**Locating the biaxial strain in the (0001) plane at which SiO2 (P3_221) attains a given band gap**

The biaxial strain in the (0001) plane at which the band gap of SiO2 (P3_221) attains 5.93 eV, within 0.01 eV, was located by means of LDA calculations in SIESTA. Runs are available at -1.6, -0.8, 0, +0.8 and +1.6 % and at no other settings.

At 0 %, the initial run gave a value of 6.04 eV. The result lies above the target. To establish the trend, a second point was calculated at +1.6 %, giving 5.93 eV. The result is within the tolerance, and no further runs were needed. In total the search took two runs.